The aim is to find the biaxial strain in the (001) plane at which the density of IrO2 (rutile) equals 11.69 g/cm³, within a tolerance of 0.02 g/cm³. The calculations use PBEsol in VASP. The set of settings at which calculations were possible is limited to 0, +0.8, +1.6 and +2.4 %.

Calculated at +1.6 %, the value is 11.46 g/cm³.
The value obtained so far is too low. Since stretching a crystal usually lowers its density, the next run uses +0.8 %, which gives 11.58 g/cm³.
On a linear estimate from the last two points, the target should be reached at roughly +0.07 %. At 0 %, the nearest setting available, the calculation gives 11.70 g/cm³.
The result is therefore within the tolerance, and the search concludes.

The complete sequence of runs is given in the table that follows, beginning with the earliest.

\begin{tabular}{lr}
\hline
strain (\%) & density (g/cm³) \\
\hline
1.6 & 11.46 \\
0.8 & 11.58 \\
0 & 11.70 \\
\hline
\end{tabular}